# Search over pressure for a target mean nearest-neighbour distance of CoSbS (Pmn2_1)

For CoSbS (Pmn2_1), the pressure is sought at which the mean nearest-neighbour distance equals 2.2891 Å to within 0.0020 Å. The runs were made in GPAW with PBEsol. Only the settings 0, 2.5, 5 and 7.5 GPa are available for the runs.

A first run was made at 0 GPa, giving 2.3158 Å. With the value so far being too high, the search is moved towards 2.5 GPa, because pressure usually brings the atoms closer together. This run gives 2.3020 Å. The linear estimate based on the last two runs is about 4.8 GPa. Since 5 GPa is the nearest available setting, it was chosen, giving 2.2891 Å. The tolerance is met, so the search is ended here.